Density search among crystals of two elements

Task: find which of 14 crystals of two elements has a density of 2.48 g/cm³, within 0.40 g/cm³. Density calculated one candidate at a time with PBEsol+D3(BJ) in GPAW 26.7.0.

Candidates with their known mean atomic mass:

```
candidate,mean atomic mass (u)
ZnO (wurtzite),41
AgCl (rock salt),72
TiNi (CsCl type),53
NbRu (Cmmm),97
NbW (Cmmm),138
Al3Cu (P4/mmm),36
ScS (rock salt),39
BaS (rock salt),85
CuO (P4/nmm),40
SiO2 (P6_422),20
AlIr (CsCl type),110
CrN (zinc blende),33
FeGe2 (I4/mcm),67
LiF (rock salt),13
```

The choice of candidates relies on earlier results for crystals of two elements, in which a higher mean atomic mass has mostly come with a higher density.

ScS first. Result 3.89 g/cm³. Too high, so the search moves to a lower mean atomic mass. SiO2, with 20 u, gives 2.39 g/cm³. That meets the target of 2.48 g/cm³, so this crystal is the one looked for. Stopped after two runs.